## The share of Se replaced by S at which Zn4TeSe3 (Amm2) reaches a target lattice parameter a

The lattice parameter a of Zn4TeSe3 (Amm2) is to be brought to 3.995 Å, within 0.007 Å, by adjusting the share of Se replaced by S. Each setting is calculated with PET-MAD-S 1.6 using UPET 0.3.1. Calculations are available only at the following settings: 0, 33.3, 66.7 and 100 %.

Starting at 100 %, the result is 3.945 Å.

With the first value too low at an end of the available range, all remaining settings lie on one side of it. Next comes 33.3 %, at which the result is 4.038 Å.

Drawing a straight line through the last two results gives about 64 % for the target. The run is made at 66.7 %, the nearest available setting, and yields 3.993 Å.

That is close enough to 3.995 Å, and no further runs are made. In total three runs were needed.